Adjusting the share of Si replaced by Ge to obtain a given band gap in SiO2 (P6_3/mmc)

The aim here is to find the share of Si replaced by Ge that gives SiO2 (P6_3/mmc) a band gap of 4.303 eV within 0.200 eV. All calculations were done with SCAN in VASP. The structures used here are those obtained from an earlier relaxation with PBE. Only 0, 25, 50, 75 and 100 % can be used as settings.

A first run at 25 % results in 5.234 eV.

Because the result is too high and a single point gives no direction, the next run was at 0 %. It yields 5.917 eV.

A straight line through the last two runs reaches the target at about 59 %. The nearest available setting is 50 %, which gives 4.742 eV.

A linear estimate from the last two points gives about 69 %, so I chose the nearest available setting, 75 %. This yields 3.844 eV.

Between the neighbouring settings 50 % and 75 % the result crosses the target of 4.303 eV, but neither run falls within the tolerance. Of the two, 50 % is closer, at 4.742 eV. Interpolating linearly, I estimate that the target would be reached at about 62 %.